# Tuning the mean nearest-neighbour distance of MgGeN2 (R3m) by biaxial strain in the (0001) plane

We run MACE 0.3.16 with MACE-MPA-0+D3(BJ) at several values of the biaxial strain in the (0001) plane until the mean nearest-neighbour distance of MgGeN2 (R3m) lies within 0.0010 Å of 1.8730 Å. We restrict the calculations to the settings -1.6, -0.8, 0, +0.8 and +1.6 %, since the setup admits no others.

Starting at 0 %, we find 1.8853 Å.

So far the value is too high. We know that stretching a crystal usually moves its atoms apart. The next run therefore uses -1.6 % and returns 1.8731 Å. This is close enough to the target of 1.8730 Å, and the protocol ends after two runs.